Finding the pressure at which ReB2 (P6_3/mmc) has the desired density

For ReB2 (P6_3/mmc), the pressure is sought at which the density equals 12.838 g/cm³ to within 0.040 g/cm³. The calculations use PET-MAD-S 1.6 in UPET. The available settings are limited to 0, 4, 8, 12 and 16 GPa, and no runs can be made at other values.

The initial run at 0 GPa gives a value of 12.636 g/cm³.

As pressure raises the density, and the present result is too low, the setting 4 GPa lies on the appropriate side. Its run gives 12.833 g/cm³. The target is 12.838 g/cm³, and this result falls within the tolerance. The search ends after two runs.